Target: a maximum gap near the Fermi level of 1.9 eV, within 0.1 eV. Candidates: 12 magnesium-doped crystals. Method: r2SCAN in the unnamed plane-wave code, one crystal per run. Earlier calculations give the following values of distance to the site's neighbours for the candidates:

```
candidate    crystal structure                                                             defect  mean distance to neighbours (Å)
Ga2InN3                   P3m1                                         Mg-doped, cell of 36 atoms                           2.0250
LiCr3O8                   Pnnm                                         Mg-doped, cell of 48 atoms                           2.0762
Na3AgO2                   Ibam                                         Mg-doped, cell of 24 atoms                           2.0749
LiZrAlPd                 F-43m                                         Mg-doped, cell of 32 atoms                           2.8027
Cu2ZnSnSe4                 I-4                                         Mg-doped, cell of 40 atoms                           2.5560
AlGa2In5Sb8               Amm2                                         Mg-doped, cell of 32 atoms                           2.7892
Cd5HgSe5S                   R3                                         Mg-doped, cell of 24 atoms                           2.5612
InGaZnO4                   R3m                                         Mg-doped, cell of 49 atoms                           1.9939
AlGaInAs3                   Cm                                         Mg-doped, cell of 36 atoms                           2.5692
GaCuTe2                  I-42d  Mg-doped, +2% biaxial strain in the (001) plane, cell of 32 atoms                           2.7712
Sc2Au2GeSn               P-4m2                                         Mg-doped, cell of 24 atoms                           2.7070
Ga2InAs2P                 P3m1                                         Mg-doped, cell of 24 atoms                           2.5313
```

In earlier results for magnesium-doped crystals, candidates with a larger distance to the site's neighbours mostly showed a smaller maximum gap near the Fermi level. That trend guides the selection here.

First up is Mg-doped Cd5HgSe5S, with a calculated maximum gap near the Fermi level of 1.0 eV. To bring the value up toward the target, we try a smaller distance to the site's neighbours. Mg-doped InGaZnO4, at 1.9939 Å, gives 1.9 eV. This crystal falls within the tolerance of the target, so the search ends with it.